The task is to identify, among 15 films that contain indium, one with an electron affinity of 4.362 eV within 0.060 eV. Calculations with LDA in SIESTA 5.4.2 are carried out for one candidate at a time.

Earlier calculations give the following values of the band gap for the candidates.

```
candidate            crystal structure                    film  band gap (eV)
GaInBiSb(11-20)                    R3m                   4.5 Å           0.94
In2SbP(11-20)                     P3m1                   4.3 Å           1.57
AlGaInAs3(11-20)                  P3m1                   4.1 Å           1.69
In2CO(11-20)                     P-6m2                   3.9 Å           0.20
In2SiS(11-20)                      R3m                   8.5 Å           0.39
In2O3(0001)                       R-3c                   9.7 Å           1.52
InSb(110)                            –  9 Å, Sb at the surface           0.82
GaInTeS(100)                    Pmn2_1                   8.2 Å           0.49
Al2Ga2In2As3P3(100)                  –   8 Å, P at the surface           1.07
AlInSbN(11-20)                     R3m                   3.8 Å           1.61
Sc5InN6(100)                      C2/m                   6.8 Å           0.67
Al2Ga2InP5(100)                   Imm2                   3.9 Å           1.66
GaInTe5(100)                       I-4                  11.9 Å           0.79
InAs(110)                  zinc blende                  10.9 Å           0.66
InP(10-10)                    wurtzite                   3.6 Å           1.87
```

Within films that contain indium, earlier results suggest that the electron affinity is mostly smaller where the band gap is larger. The candidates are chosen with this in mind.

The first candidate is InP(10-10), whose electron affinity comes out as 3.535 eV. As the value is too low, the search moved to a smaller band gap, taking GaInBiSb(11-20) (0.94 eV). The outcome was 3.740 eV. Because the result is too low, a candidate with a smaller band gap followed, namely GaInTeS(100) with 0.49 eV. The calculated value is 4.996 eV. A straight line through the last two results places the target at a band gap of about 0.72 eV. Of the remaining candidates, Sc5InN6(100) comes nearest, at 0.67 eV, and it gave 3.091 eV. Joining the last two results by a straight line gives a band gap of about 0.55 eV for the target. Among those left, InAs(110) (0.66 eV) is nearest, and its result was 4.334 eV. This crystal meets the requirement, and the search is accordingly closed.